**A target isotopically pure lattice thermal conductivity at 300 K among crystals that contain sulfur**

An isotopically pure lattice thermal conductivity at 300 K of 15.72 W/(m K), within 0.90 W/(m K), is sought among 13 crystals that contain sulfur. Candidates are calculated one after another with PET-MAD-S 1.6 in UPET.

The table lists the candidates with their transverse speed of sound. The values come from earlier calculations.

| candidate | structure | transverse speed of sound (km/s) |
|---|---|---|
| ScBS3 | R-3c | 3.73 |
| Zn3Cd3Se2S4 | P3m1 | 2.10 |
| Sr3CaS4 | Pm-3m | 3.28 |
| BeS | zinc blende | 5.32 |
| Mg3Zn3Se2S4 | P3m1 | 2.64 |
| CdHgSeS | Pmm2 | 1.47 |
| Zn4SeS3 | P-43m | 2.72 |
| Zn3Be2SeS4 | I-4m2 | 3.36 |
| Ba3SeS2 | P-3m1 | 2.43 |
| CdZnS2 | P-4m2 | 2.25 |
| CuGeAsS | R3m | 2.63 |
| BeHgS2 | P3m1 | 2.25 |
| MgZn2SeS2 | I-4m2 | 2.71 |

Among crystals that contain sulfur, a higher transverse speed of sound mostly goes with a higher isotopically pure lattice thermal conductivity at 300 K, according to earlier results. The search made use of this.

1. BeHgS2 is calculated first. Its isotopically pure lattice thermal conductivity at 300 K comes out as 3.80 W/(m K).
2. The result is below the target. So the next candidate has a higher transverse speed of sound: Ba3SeS2, at 2.43 km/s. It gives 4.38 W/(m K).
3. This is too low. A crystal with a higher transverse speed of sound is next. This is Mg3Zn3Se2S4, with a transverse speed of sound of 2.64 km/s. It gives 13.01 W/(m K).
4. The value is too low. The search moves to a higher transverse speed of sound. MgZn2SeS2, with 2.71 km/s, gives 15.46 W/(m K).

This crystal is the one sought. The search needed four runs in total.